The question addressed here is which of 10 crystals that contain gallium has an elastic constant C33 of 247.1 GPa, within 10.0 GPa. The elastic constant C33 is calculated with MACE-MPA-0 in MACE for one candidate at a time.

The mean nearest-neighbour distance of each candidate, known from earlier calculations, is listed in the following table.

```
candidate           mean nearest-neighbour distance (Å)
LaGa2FePt (I-4m2)                                  2.66
HfGaNi2As (I4mm)                                   2.45
LuGaIn2O6 (P-6m2)                                  2.09
Ga3In4As5P2 (R3m)                                  2.54
Al4Ga4AsP3N4 (R3m)                                 2.06
Al5Ga2BN8 (P3m1)                                   1.84
Al3Ga5As4P4 (R3m)                                  2.42
Y2ScGaN4 (R-3m)                                    2.30
LiGaTe2 (R3m)                                      2.63
AlGa2BAs2N2 (P3m1)                                 1.95
```

Previous results for crystals that contain gallium suggest an opposing trend: where the mean nearest-neighbour distance is larger, the elastic constant C33 is mostly lower, and the search draws on this.

The search opens with Al5Ga2BN8, for which the elastic constant C33 comes to 377.5 GPa. The result is too high, so a candidate with a larger mean nearest-neighbour distance is needed, and Y2ScGaN4, at 2.30 Å, gives 354.5 GPa. Since this is too high, a crystal with a larger mean nearest-neighbour distance is taken next: LiGaTe2, with a mean nearest-neighbour distance of 2.63 Å, which gives 49.3 GPa. Drawing a straight line through the two most recent results places the target near a mean nearest-neighbour distance of 2.42 Å, so Al3Ga5As4P4, the closest of those left at 2.42 Å, is calculated next and yields 147.1 GPa. Across the four runs carried out, no crystal met the requirement. The guiding rule and the values already obtained indicate that the desired mean nearest-neighbour distance should lie between 2.30 Å and 2.42 Å, and because none of the untried candidates falls inside these bounds, the search was brought to an end. The nearest value was found for Al3Ga5As4P4, namely 147.1 GPa.